### Finding a crystal with a chosen effective hole mass among crystals that contain caesium

The effective hole mass of 14 crystals that contain caesium is to be calculated with PBEsol in VASP, one candidate at a time, until one meets 1.0 mₑ within 0.1 mₑ.

The table below gives the band gap of each candidate, taken from earlier calculations.

```
candidate     structure  band gap (eV)
CsRbAgBiCl6       F-43m           1.58
CsKCl2             Cmcm           4.57
CsPbIBr2           Imma           1.29
Cs3TaNb2O9         P4mm           1.54
CsKAgBiBr6        F-43m           1.08
Cs2ZnSnI6          P4/m           0.46
Cs4NaTa2AgS8       F222           2.43
CsGeI2Br           Pmm2           0.54
Cs2PdC2           P-3m1           1.60
Cs2Sn2BrCl5        Cmmm           0.48
Cs3RbO2            R-3m           0.70
CsSrCl3            Cmcm           5.29
CsPbIBrCl          Pmmm           1.28
Cs2LiInCl4         P4mm           2.90
```

For crystals that contain caesium, earlier results indicate that the effective hole mass is mostly larger where the band gap is larger, and the search made use of this. The first candidate is Cs2LiInCl4, whose effective hole mass comes out as 2.9 mₑ. With the result too high, the search moves to Cs2ZnSnI6, whose band gap of 0.46 eV is smaller, and obtains 0.3 mₑ. The straight line through the last two points reaches the target at a band gap near 1.12 eV, and CsKAgBiBr6, whose band gap of 1.08 eV is closest among those left, yields 0.3 mₑ. The result is below the target, so Cs4NaTa2AgS8, with a larger band gap of 2.43 eV, is calculated next and gives 1.7 mₑ. Following a linear estimate of about 1.76 eV for the band gap, we choose Cs2PdC2, the closest remaining candidate at 1.60 eV, and obtain 0.6 mₑ. After five runs, no untried candidate remains with a band gap between 1.60 eV and 2.43 eV, which is the interval where the results and the guiding rule place the wanted crystal. Of the crystals computed, Cs2PdC2 came closest, with 0.6 mₑ.